Screening films with (001) faces by density of states near the Fermi level

Our aim is a crystal with a density of states near the Fermi level of 0.71 states/eV per atom, within 0.04 states/eV per atom, among 11 films with (001) faces. We calculate candidates one after the other with r2SCAN+rVV10 in the unnamed plane-wave code. Earlier calculations give the mean nearest-neighbour distance for each candidate, as the table lists.

| candidate | crystal structure | film | mean nearest-neighbour distance (Å) |
|---|---|---|---|
| Th2SnSb(001) | – | 13 Å, Sn at the surface | 3.139 |
| NiSn(001) | Pnma | 8.7 Å | 2.517 |
| ZrAg(001) | P4/nmm | 6.5 Å | 2.872 |
| NiPdSiGe(001) | P2_1/m | 12.0 Å | 2.338 |
| Hf2Cd(001) | I4/mmm | 13.7 Å | 3.047 |
| Cu(001) | fcc | 8.9 Å | 2.487 |
| NiSi(001) | Pnma | 11.0 Å | 2.258 |
| Th2BiSb(001) | – | 13 Å, Bi at the surface | 3.167 |
| Hf2TiC3(001) | I4/mmm | 13.5 Å | 2.189 |
| Sr2FeO3(001) | Immm | 12.4 Å | 2.158 |
| Ga4Ni3(001) | C2/m | 4.6 Å | 2.373 |

For films with (001) faces, earlier results show that the density of states near the Fermi level mostly rises with the mean nearest-neighbour distance, with a larger mean nearest-neighbour distance giving a higher density of states near the Fermi level. This steers the search. For Sr2FeO3(001), the first candidate, we get 0.20 states/eV per atom. To bring the value up, we take NiSn(001), a crystal with a larger mean nearest-neighbour distance of 2.517 Å. The result is 0.63 states/eV per atom. The result is too low, so we move to a crystal with a larger mean nearest-neighbour distance: ZrAg(001), with 2.872 Å. It gives 1.97 states/eV per atom. After three runs, the search stops here. The results point to a mean nearest-neighbour distance between 2.517 Å and 2.872 Å for the wanted crystal, yet no untried candidate lies in that interval. The nearest value comes from NiSn(001), with 0.63 states/eV per atom.